The share of In replaced by Sc at which the volume per atom of LaInO3 (Pnma) reaches 13.53 Å³, within 0.06 Å³, is sought. It is determined by calculations with PBE in SIESTA 5.4.2. The available settings are restricted to 0, 25, 50, 75 and 100 %.

The initial run is carried out at 0 % and gives 14.67 Å³. The first run was made at an extreme of the available settings, and the value obtained was too high. Only the settings on one side therefore remain, and 50 % is taken next. It gives 14.10 Å³.

A straight line through the last two runs reaches the target at about 100 %. The nearest available setting, 100 %, gives 13.55 Å³. The result agrees with the target, 13.53 Å³, to within the tolerance. The search is therefore stopped.

The calculations referred to above are collected in the table that follows, listed in sequence.

\begin{tabular}{lr}
\hline
share replaced (\%) & volume per atom (Å³) \\
\hline
0 & 14.67 \\
50 & 14.10 \\
100 & 13.55 \\
\hline
\end{tabular}